I looked for a crystal among 14 crystals that contain bismuth with a volume per atom of 13.208 Å³ within 0.700 Å³, calculating one candidate at a time with MACE-MPA-0 in MACE.

The table gives the known mean atomic mass of each candidate.

```
candidate          structure  mean atomic mass (u)
KTiBiO4               P4/nmm                 51.42
NaRu2BiO6                 R3                 53.01
LiBiO3                   R3c                 52.78
CuAgBi2                 Immm                147.34
Na6BiSbO8                 P2                 37.29
Y2BiSbO7                Imma                 56.41
AgBiO2              P6_3/mmc                 87.21
In2CuBiSe2             I-4m2                110.02
KBiO3       cubic perovskite                 59.21
Cu6BiSbTe8              Amm2                108.30
InCuSnBi                P3m1                126.51
BiSbAs2O10               P-1                 45.76
VBiN2F2                 Cmmm                 54.32
InBi2BrO4             P4/mmm                 84.58
```

For crystals that contain bismuth, earlier results show a larger volume per atom mostly in those with a higher mean atomic mass. The search follows this.

The search begins with Cu6BiSbTe8, whose volume per atom is 29.159 Å³. Too high. I moved to a lower mean atomic mass with Na6BiSbO8 (37.29 u), which gives 13.199 Å³. That meets the target of 13.208 Å³, and the search stops after two runs.